It was to be determined at which biaxial strain in the (001) plane the mean nearest-neighbour distance of Ti3VO8 (Cm) comes to 1.8312 Å within 0.0010 Å. Calculations were performed with Quantum ESPRESSO 7.5 at the PBEsol level. The accessible settings are restricted to -3, -2, -1 and 0 %, and no runs are possible at any other value.

At -2 %, a value of 1.8180 Å was obtained in the first run.

So far the result is too low. It is known that stretching a crystal usually moves its atoms apart. Accordingly, 0 % is chosen as the next setting, and 1.8318 Å is obtained.

The tolerance is met, and the search is concluded with two runs in total.